Selection of a crystal by band gap from crystals of four elements

The aim was to find which of 10 crystals of four elements had a band gap of 2.056 eV, within 0.090 eV. The band gap was calculated with r2SCAN in the unnamed plane-wave code, one candidate at a time. Before the search, the formation energy of each candidate was known from earlier calculations. The values were these.

| candidate | structure | formation energy (eV/atom) |
|---|---|---|
| TaNb2CN2 | Imm2 | -1.014 |
| HfTi2Pb3O9 | P4/mmm | -2.574 |
| Sr2GaOsO6 | Fm-3m | -2.290 |
| GaInBiP | R3m | -0.187 |
| Zr2HfSi3O12 | P2 | -3.209 |
| NbMo2CN2 | I4mm | -0.414 |
| Cd3Ni2Pt2Sn3 | Pm | -0.259 |
| Zn2GaIn3O8 | R-3m | -1.793 |
| MnCoIrSi | F-43m | -0.579 |
| CaAlNO | Pmc2_1 | -2.220 |

The choice of candidates followed earlier results for crystals of four elements, in which a higher formation energy mostly came with a smaller band gap.

Calculation began with GaInBiP, whose band gap came out at 0.000 eV. This was too low, so a crystal with a lower formation energy came next: Zn2GaIn3O8, with -1.793 eV/atom. It gave 2.063 eV. This crystal met the tolerance, and the search stopped after two runs.